**Search over thickness of a film with (110) faces for a chosen mean nearest-neighbour distance of MgSiN2 (I-42d)**

The target is a mean nearest-neighbour distance of 1.8068 Å for MgSiN2 (I-42d), with a tolerance of 0.0020 Å. The setting varied is the thickness of a film with (110) faces. Each run uses PBE in VASP 6.6.1. Calculations are available only at 4.9, 6.5, 8.2 and 9.8 Å.

At 4.9 Å, the first run gives 1.7728 Å. A value that is too low came from the first run. That run used a setting at the end of the range. The remaining candidates all lie on one side. 6.5 Å comes next. The result is 1.7854 Å. The change was in the right direction but too small. So the search moves on to 9.8 Å. The value there is 1.8063 Å. The result matches the target of 1.8068 Å within the tolerance. No further run is needed.